Sought here is the biaxial strain in the (0001) plane at which GaAs (wurtzite) attains a density of 5.446 g/cm³, within 0.030 g/cm³, as calculated with PBEsol+D3 in GPAW. At present, runs can be set up at -3, -1.5, 0, +1.5 and +3 % only.

A first run at +1.5 % results in 5.179 g/cm³.

Because stretching a crystal usually lowers its density, a value that is too low calls for a move toward 0 %. The run there gives 5.304 g/cm³.

A straight line through the last two runs reaches the target at about -1.7 %. The nearest available setting is -1.5 %, which gives 5.432 g/cm³.

This lies within the tolerance, and the search ends here.